The target is a volume per atom of 32.93 Å³ ± 0.07 Å³ for Ba2SrPbO (P4/mmm). The biaxial strain in the (001) plane is varied and each setting is evaluated with PBE in Quantum ESPRESSO. Calculations are available only at the following settings: 0, +1.2, +2.4 and +3.6 %.

An initial run at 0 % gives 32.03 Å³. The result so far is too low. Given that stretching a crystal usually gives it more volume, +1.2 % is chosen next and yields 32.44 Å³. A linear fit to the two most recent results places the target near +2.6 %. At +2.4 %, the nearest setting available, the result is 32.91 Å³. The setting +2.4 % yields 32.91 Å³, which satisfies the target of 32.93 Å³. Three runs were needed.

All runs described above are listed below in the order performed.

```json
[
  {"strain (%)": 0, "volume per atom (Å³)": 32.03},
  {"strain (%)": 1.2, "volume per atom (Å³)": 32.44},
  {"strain (%)": 2.4, "volume per atom (Å³)": 32.91}
]
```